For VTlO3 (Pbcm), the thickness of a film with (010) faces is varied until the electron affinity comes within 0.020 eV of 3.708 eV. All runs use r2SCANh in the unnamed code. Structures were relaxed beforehand with PBEsol. Calculations can be run at 5.5, 11, 16.4 and 21.9 Å and at no other settings.

Starting at 21.9 Å gives a value of 4.028 eV.

The search began at the end of the range. That first value was too high. So the remaining settings all lie on one side. Next comes 11 Å, which gives 3.884 eV.

The last step went the right way but not far enough. The next run is at 5.5 Å, further on. It gives 3.717 eV.

This lies close enough to the target of 3.708 eV. The search stops after three runs.

Each run from the text above appears in the following table. Rows follow the order of the runs.

```
thickness (Å)  electron affinity (eV)
21.9                            4.028
11                              3.884
5.5                             3.717
```